This section searches for the biaxial strain in the (0001) plane that brings the volume per atom of Co3Ni4Cu3 (P3m1) to 11.486 Å³, to within 0.030 Å³, using EAM calculations in LAMMPS 22 Jul 2025. The choice is limited to -2, -1, 0, +1 and +2 %, since these are the only settings at which runs can be made.

Starting at 0 %, the calculation gives 11.320 Å³. It is known that stretching a crystal usually gives it more volume. As the value obtained so far is too low, the search moves to +2 %, and the result there is 11.637 Å³.

Drawing a straight line through the two latest points puts the target at roughly +1.0 %. At +1 %, the nearest available setting, the result is 11.481 Å³. This is close enough to the target to fall within the tolerance, and the search finishes with three runs.